Among 11 crystals that contain vanadium, we seek one whose effective electron mass is 1.5 mₑ, to within 0.1 mₑ. Each candidate is calculated in turn with r2SCAN, using the unnamed plane-wave code.

The table below lists the minimum direct gap of the candidates, as obtained in earlier calculations.

```
candidate             minimum direct gap (eV)
NaCa2V3O10 (P4/mmm)                      0.94
Na3VO4 (I-42m)                           4.51
Sr3V2O8 (R-3m)                           4.25
TaVMoO8 (Cm)                             1.86
V3In3N8 (P-6)                            0.99
LaYV2O8 (I-4)                            3.32
VFeBi (half-Heusler)                     1.21
V2In4O7 (P-3m1)                          0.59
ScVPb2O6 (Amm2)                          2.57
LiV2HO6 (R3)                             2.69
VAg3O4 (C2/c)                            1.48
```

For crystals that contain vanadium, earlier results indicate that the effective electron mass is mostly larger where the minimum direct gap is larger. The choice of candidate is guided accordingly.

The first calculation, for LaYV2O8, yields an effective electron mass of 2.1 mₑ.

Since the value is too high, the next candidate should have a smaller minimum direct gap. We choose TaVMoO8 (1.86 eV), which gives 1.2 mₑ.

Joining the last two results by a straight line, we expect the target at a minimum direct gap of roughly 2.35 eV. Among the candidates left, ScVPb2O6 (2.57 eV) is nearest, and its result is 1.5 mₑ.

This crystal is therefore the one sought, and the search ends here.